### Search for a target minimum optical phonon frequency among crystals of space group Cm

From a set of 17 crystals of space group Cm, a crystal with a minimum optical phonon frequency of 25 cm⁻¹, within 5 cm⁻¹, is to be found. For this, MACE-MPA-0 calculations in MACE are carried out on one candidate after another.

The table below lists the bulk modulus of each candidate, as obtained in earlier calculations.

```
candidate     bulk modulus (GPa)
ZnCdCu2O4                  107.1
Al3AsPN                     94.4
Al4PN3                     147.3
TaNb2VC2                   229.6
Co8Si7Ge                   177.1
Ti5GeSnC5                  177.7
Ge7SnPb4                    36.6
Al4In2Sb3As3                54.0
MnCoPd2                    137.1
Zr2Hf4C3N3                 269.1
Al2Ga4P3N3                  92.6
SiGe2C3                    139.9
MgSn5O6                     40.5
MoSi3C4                    185.5
GaCd2CuTe4                  37.8
AlGa4BSb6                   54.2
Al3SbAsP                    74.2
```

Among crystals of space group Cm, earlier results indicate that a higher bulk modulus mostly goes with a higher minimum optical phonon frequency. The search uses this as a guide. The first candidate is Al3AsPN, with a calculated minimum optical phonon frequency of 68 cm⁻¹. To bring the result down, a candidate with a lower bulk modulus is needed. The next calculation is for Ge7SnPb4, with a bulk modulus of 36.6 GPa, and gives 24 cm⁻¹. The result matches the target of 25 cm⁻¹ within the tolerance, so this crystal is the one sought, found after two runs.